**Selecting from crystals that contain gallium by Young's modulus**

Goal: among 10 crystals that contain gallium, find one with a Young's modulus of 224.4 GPa within 3.0 GPa. Each candidate is calculated in turn with PET-MAD-S 1.6 using UPET. The mean nearest-neighbour distance of each candidate is known from earlier calculations, as listed below.

| candidate | structure | mean nearest-neighbour distance (Å) |
|---|---|---|
| GaAlSb2 | P-4m2 | 2.67 |
| GaIn2P3 | P3m1 | 2.45 |
| AlGa2Sb2N | I-4m2 | 2.37 |
| Al2Ga3Sb3P2 | Imm2 | 2.47 |
| Al5GaAs3P3 | Cm | 2.39 |
| GaBSbP | P3m1 | 2.15 |
| GaAlSb2 | P3m1 | 2.67 |
| GaInO3 | P6_3/mmc | 1.99 |
| Mg3GaN | Pm-3m | 2.31 |
| Al2Ga2SbAs3 | R3m | 2.48 |

Earlier results for crystals that contain gallium show that those with a larger mean nearest-neighbour distance mostly have a lower Young's modulus. This guides the choice.

1. A first calculation, for GaAlSb2 (P-4m2), returns 68.4 GPa.
2. That is too low, so a crystal with a smaller mean nearest-neighbour distance is next: GaInO3, whose mean nearest-neighbour distance is 1.99 Å. It gives 223.0 GPa.

That matches the target of 224.4 GPa, so this is the crystal the search was looking for. Total: two runs.